**Screening crystals that contain germanium by effective electron mass**

Among 9 crystals that contain germanium, one with an effective electron mass of 0.662 mₑ is sought, within 0.020 mₑ. The effective electron mass comes from PBEsol runs in VASP, one candidate after the other. The structures used here are PBE relaxations. The table lists the band gap of each candidate, taken from earlier calculations.

```
candidate        band gap (eV)
Na4SiGeO6 (Cm)            3.18
SiGe3O8 (C2)              3.55
Si4GeC5 (P3m1)            1.48
ZrGe2N4 (R3m)             0.74
Si3Ge2O10 (C2)            4.39
ZnCdGe2O6 (R3)            1.62
Zr3GeO8 (P-4m2)           0.96
HfSiGeO6 (P2)             4.29
Zn5Ge3O8 (Pm)             1.46
```

Earlier results for crystals that contain germanium suggest that a larger band gap usually comes with a larger effective electron mass. The search uses this.

1. The search starts with ZrGe2N4, which gives 0.132 mₑ.
2. The last result is too low. A larger band gap points to Si3Ge2O10 (4.39 eV), which gives 0.695 mₑ.
3. Linear estimate: a band gap of about 4.18 eV. Nearest remaining candidate: HfSiGeO6, at 4.29 eV. Result: 0.668 mₑ.

After three runs, HfSiGeO6 reaches the target with 0.668 mₑ.